## Worked example: which of the crystals of four elements has the wanted band gap

Problem: which of 11 crystals of four elements has a band gap of 1.769 eV, within 0.100 eV? We calculate the band gap one candidate at a time, with PBEsol in GPAW. Earlier calculations give the formation energy of each candidate. The table below lists these values.

```
candidate    structure  formation energy (eV/atom)
Mg2CdCu3P4       P-42m                       -0.10
NaTi2BiO6       P4/mmm                       -2.44
BaBiBrO2          I4mm                       -1.93
TiGeSn2O8          P-1                       -2.06
Ba3TiMoO8          R3m                       -2.82
GaCd2AgS4        I-42m                       -0.58
CuPd3Sn2Bi2       Pmm2                       -0.15
GeBiSbSe4        I-4m2                       -0.20
Ta2CuAgS6         Cmmm                       -0.41
Hf2TiSiO8           Pm                       -3.10
PdPtSiGe        Pmc2_1                       -0.59
```

Among crystals of four elements, a higher formation energy mostly goes with a smaller band gap. This is known from earlier results. It helps us choose the next candidate.

1. First we take Hf2TiSiO8. Its band gap is 3.095 eV.
2. The last result lies above the target. We pick BaBiBrO2, since its formation energy of -1.93 eV/atom is higher. Its result is 1.775 eV.

This lies within the tolerance. The search therefore stops at this crystal.